### Searching over share of Cl replaced by Br for a target mean nearest-neighbour distance in BeCl2 (Ibam)

For BeCl2 (Ibam) I wanted the share of Cl replaced by Br at which the mean nearest-neighbour distance reaches 2.055 Å, within 0.008 Å. I searched for it with PBE+D3(BJ) calculations in VASP 6.6.1. The available settings are 0, 25, 50, 75 and 100 %. No runs are possible between or beyond these values.

At 100 %, the first run gave 2.189 Å. My first run used a setting at one end of the available range, and its value was already too high. That left only the settings on one side, so I ran 75 % next, which gave 2.107 Å.

A linear estimate from the last two runs points to about 59 %. I used 50 %, the closest available setting, and it gave 2.080 Å. The last two runs put the target at about 27 % on a straight line. At 25 %, the nearest available setting, I got 2.053 Å. Since this lies within the tolerance, no further runs were needed. The search took four runs in total.